Crystals that contain lithium: selecting by density

Search among 14 crystals that contain lithium for a density of 2.564 g/cm³, within 0.200 g/cm³. Each density is calculated separately, with r2SCAN in GPAW. For each candidate the mean atomic mass is available in advance:

```
candidate,structure,mean atomic mass (u)
LiZn,CsCl type,36.2
LiO,P6_3/mmc,11.5
LiSc2Rh,Heusler,49.9
SrLi4Te2Br2,P4/mmm,58.9
LiAsSe2,C2/m,60.0
Li2Zn2SbP,P-4m2,49.6
LiAgGeS3,P2_1,47.3
Li6AlCu,P-6m2,16.5
LiAg2Sn,Heusler,85.3
RbLiS,P6_3/mmc,41.5
Li3Sb,P6_3/mmc,35.6
LiZn2Ir,Heusler,82.5
Li4BrCl3,Pm-3m,26.8
Cs2LiYCl6,Fm-3m,57.4
```

The choice rests on earlier results for crystals that contain lithium. In these, the mean atomic mass and the density mostly rise together.

The search begins with Cs2LiYCl6, whose density is 3.312 g/cm³. The last result is too high. So a crystal with a lower mean atomic mass is next: LiSc2Rh, with 49.9 u. It gives 4.707 g/cm³. The result for LiSc2Rh moved away from the target. This goes against the rule of thumb. So the mean atomic mass is not all that counts. The search goes on. Since the result is too high, the next candidate has a lower mean atomic mass. This is Li4BrCl3, with 26.8 u. Its result: 2.496 g/cm³. The result is within the tolerance. The search ends with this crystal.